The question is which biaxial strain in the (001) plane brings the mean nearest-neighbour distance of CoPdSi4 (P4/mmm) to 2.3381 Å, within 0.0007 Å. Calculations with PBEsol in VASP answer it. The available settings are 0, +0.75, +1.5 and +2.25 %. No others can be run.

The search starts at +0.75 %. The result is 2.3423 Å. The value so far is too high. It is known that stretching a crystal usually moves its atoms apart. This points to 0 %. The run there gave 2.3381 Å. This meets the target of 2.3381 Å within the tolerance. The search stops after two runs.